At which biaxial strain in the (0001) plane does the volume per atom of BP (P6_3/mmc) come to 17.80 Å³? The tolerance is 0.05 Å³. Runs are done with rev-vdW-DF2 in VASP. The available settings are -1.5, -0.75, 0, +0.75 and +1.5 %. No others can be run.

First setting 0 %. The value comes out as 17.25 Å³. Current value: too low. Since stretching a crystal usually gives it more volume, the search moves toward +1.5 %. The run at +1.5 % gives 17.77 Å³. The value is within the tolerance. The target was 17.80 Å³. Runs made: two runs.